Among 15 films with (11-20) faces, I looked for one with an ionisation energy of 4.67 eV to within 0.05 eV, running RPBE in GPAW on one candidate after the other. These runs start from structures that had already been relaxed with PBE. The table lists the band gap for each candidate, as obtained in earlier calculations.

| candidate | crystal structure | film | band gap (eV) |
|---|---|---|---|
| MgCd2Te3(11-20) | P3m1 | 7.0 Å | 1.9 |
| InCuSeS(11-20) | R3m | 8.0 Å | 0.4 |
| InCuTe2(11-20) | P3m1 | 6.6 Å | 0.5 |
| Al2PN(11-20) | R3m | 6.9 Å | 1.4 |
| SiGeSn2(11-20) | R3m | 4.3 Å, H-capped | 1.8 |
| TiSiC2(11-20) | P3m1 | 4.9 Å | 0.4 |
| Ga2PN(11-20) | P3m1 | 7.1 Å | 1.1 |
| Ge(11-20) | P6_3/mmc | 8.1 Å, H-capped | 1.5 |
| AlGaB2N4(11-20) | P3m1 | 4.3 Å | 1.6 |
| ZnCdSe2(11-20) | R3m | 16.8 Å | 1.3 |
| GaInAsN(11-20) | P3m1 | 7.4 Å | 0.3 |
| Pb2TeSe(11-20) | R-3m | 4.5 Å | 1.4 |
| Cd2AsCl(11-20) | P3m1 | 6.7 Å | 1.1 |
| Ga2AsN(11-20) | P3m1 | 7.3 Å | 0.6 |
| Zn2SeS(11-20) | P3m1 | 5.9 Å | 2.5 |

Earlier results for films with (11-20) faces show that those with a larger band gap mostly have a higher ionisation energy. That guides the choice of the next candidate.

I started with Ga2PN(11-20) and got an ionisation energy of 5.29 eV. The result is above the target, so I moved to a crystal with a smaller band gap, namely GaInAsN(11-20) at 0.3 eV. It gives 4.60 eV. Too low. The next candidate is InCuSeS(11-20), whose band gap is larger at 0.4 eV, and it gives 4.44 eV. The value for InCuSeS(11-20) went away from the target despite its band gap, so that property alone does not settle it. The search goes on from here. Since the value falls short, a candidate with a larger band gap comes next. That is Ga2AsN(11-20) (0.6 eV), which gives 4.90 eV. Linearly, the last two results point to a band gap near 0.5 eV. The next candidate is InCuTe2(11-20), whose band gap of 0.5 eV is nearest, and it gives 4.70 eV. The value is acceptably close to 4.67 eV, which makes this crystal the answer.